### Matching a wanted substitution energy across point defects in crystals that contain phosphorus

The task: find one of 8 point defects in crystals that contain phosphorus whose substitution energy is -0.598 eV, within 0.090 eV. We calculate candidates one by one with PBE+D3(BJ) in GPAW 26.7.0. For each candidate, earlier calculations provide the change in volume per atom. We list these values below.

| candidate | crystal structure | defect | change in volume (%) |
|---|---|---|---|
| Pd3P2S8 | P-3m1 | Sb-doped, cell of 26 atoms | 2.638 |
| AlGa3P4 | P-4m2 | Si-doped, cell of 32 atoms | 0.552 |
| VPBr | P6_3mc | Cl-doped, cell of 24 atoms | -0.884 |
| As4P | Cm | Si-doped, cell of 30 atoms | -1.299 |
| VInP2I2 | P-6m2 | Cl-doped, cell of 24 atoms | -1.729 |
| SiPBr | Ima2 | S-doped, cell of 30 atoms | -1.038 |
| Al2B2AsPN2 | P-6m2 | Te-doped, cell of 32 atoms | 0.521 |
| GaP | zinc blende | Te-doped, cell of 32 atoms | 2.775 |

For point defects in crystals that contain phosphorus, earlier results link the two properties: when the change in volume per atom is larger, the substitution energy is mostly higher. We choose candidates with this in mind.

1. We start with Te-doped GaP. The result is 1.513 eV.
2. We need a lower value, so we move to a smaller change in volume per atom. Cl-doped VPBr has -0.884 % and gives -0.391 eV.
3. A straight line through the two latest results points to a change in volume per atom near -1.282 %. The remaining candidate closest to this is Si-doped As4P (-1.299 %). The calculation yields 0.187 eV.
4. Here the guide does not hold. Si-doped As4P moves away from the target, so the change in volume per atom is not the whole story. We go on. We need a lower value, so we move to a smaller change in volume per atom. Cl-doped VInP2I2 has -1.729 % and gives -0.546 eV.

This is the crystal we are looking for, so the search ends.